Which of 8 crystals of space group P6_3mc has an elastic constant C12 of 95.23 GPa, to within 2.00 GPa? We calculate the elastic constant C12 one candidate at a time with r2SCAN+D3(BJ) in VASP. Here are the mean nearest-neighbour distances of the candidates, from calculations done before.

| candidate | mean nearest-neighbour distance (Å) |
|---|---|
| ReTeS | 2.4937 |
| Al2TeSe | 2.5440 |
| MoTeS | 2.5187 |
| Ga2TeSe | 2.4948 |
| NiSe2 | 2.3738 |
| In2TeSe | 2.7416 |
| NiO2 | 1.8610 |
| WTeS | 2.5216 |

Earlier work on crystals of space group P6_3mc shows that their elastic constants C12 mostly fall as their mean nearest-neighbour distances grow, so the mean nearest-neighbour distance of a candidate is a fair guide to its elastic constant C12.

The search begins with WTeS. Its calculated elastic constant C12 is 36.64 GPa.

That falls short. A crystal with a smaller mean nearest-neighbour distance is next, namely NiO2 at 1.8610 Å, giving 96.52 GPa.

This is the crystal we were after, which ends the search after two runs.